This search asks which share of Sn replaced by Si gives GeSn (Fmmm) a lattice parameter b of 5.8499 Å, within 0.0300 Å. The calculations are done with MACE-MPA-0 in MACE. Runs can be done at 0, 25, 50, 75 and 100 %, but not at any setting in between or beyond.

Our starting point is 100 %, which gives 5.5605 Å. Starting at one end of the range gave a value below what we want. From here the search can only go one way, so we try 75 %. The result is 5.8385 Å. This result is close enough, so no further runs are needed.